This section searches 11 crystals of 5 elements for one with a band gap of 1.825 eV, to within 0.200 eV. Candidates are calculated one at a time with PBEsol in Quantum ESPRESSO 7.5. For each candidate, the mean nearest-neighbour distance is already known from earlier calculations. These values are listed below.

```
candidate,structure,mean nearest-neighbour distance (Å)
SrLi2TaNbO7,Cmmm,2.03
LaScTiBiO6,Pm,2.00
Ca3LiMgB3N6,R-3m,1.72
Hf4TaNb2VN8,Fmm2,2.18
Ba3TaGa3Si2O14,P321,1.86
Ti2NbVPdSi3,Pmm2,2.57
CsBe2BO3F2,R32,1.62
Al2GaInSb2As2,Fmm2,2.54
RbBe2BO3F2,R32,1.61
Ba2SrTi4PbO12,I4/mmm,2.12
La4MnFeCo2Si4,I-42m,2.54
```

For crystals of 5 elements, it is known from earlier results that the mean nearest-neighbour distance and the band gap mostly move in opposite directions: those with a larger mean nearest-neighbour distance tend to have a smaller band gap. This served as a guide in choosing. The search begins with La4MnFeCo2Si4, for which the calculation gives 0.000 eV. The value falls short of the target, and the search therefore moves to a smaller mean nearest-neighbour distance. For Ba2SrTi4PbO12, with a mean nearest-neighbour distance of 2.12 Å, the result is 1.867 eV. This crystal is therefore the one that was sought, found after two runs.